The target was a minimum direct gap of 4.577 eV, within 0.009 eV, for SiGeO4 (Pc), to be reached by choosing the biaxial strain in the (001) plane. The calculations were done with LDA in VASP. Runs were possible only at -1.5, 0, +1.5 and +3 %.

A first run was made at 0 %, giving 4.640 eV.
The value exceeded the target, and one run alone gave no direction. A run at +1.5 % followed and gave 4.601 eV.
From the last two runs, a linear estimate placed the target near +2.4 %. The closest setting that could be used was +3 %, where the value was 4.556 eV.
No setting met the target. The target of 4.577 eV lay between the results for the neighbouring settings +1.5 % and +3 %, but neither result was within the tolerance. The closest was +3 %, with 4.556 eV. A straight line between the two results reaches the target at about +2.3 %.